We look for the biaxial strain in the (0001) plane that gives ZrHfMo4N6 (P3m1) a mean nearest-neighbour distance of 2.213 Å, within 0.001 Å, using PBE calculations in VASP 6.6.1. The available runs cover -0.8, 0, +0.8 and +1.6 % and nothing in between.

A first run at 0 % returns 2.205 Å. It is known that stretching a crystal usually moves its atoms apart. With the current value too low, the search moves to +0.8 % and obtains 2.213 Å. With the target reached within the tolerance, no further runs are needed. In total the search took two runs.